Among 16 crystals of space group P4mm that contain oxygen, we searched for one with a density of 6.551 g/cm³, within 0.100 g/cm³, calculating one candidate at a time with the unnamed plane-wave code at the PBE level.

For every candidate, the mean atomic mass was available beforehand and is given below.

```
candidate   mean atomic mass (u)
KLa2TaO6                   59.39
WMoO6                      46.97
AuSbO2                     87.68
CrWO6                      41.48
HfTi2Pb3O9                 69.32
SrRu2PbO6                  59.30
ZrTi2Pb3O9                 63.50
YCoO3                      39.17
KNbO3                      36.00
YCd4SbSO3                  74.04
InCuO2                     52.59
WSO6                       38.99
Zr2Ge2SeO                  70.45
Ba3HfTi2O9                 55.35
CrMoO6                     30.49
MoTeO6                     39.94
```

In earlier results for crystals of space group P4mm that contain oxygen, crystals with a higher mean atomic mass mostly had a higher density as well, which guides the selection here. Calculated first, HfTi2Pb3O9 has a density of 8.048 g/cm³. Being too high, this led us to a candidate with a lower mean atomic mass, namely InCuO2 (52.59 u), for which the calculation gives 6.568 g/cm³. The search therefore ends with this crystal, which is the one that was sought.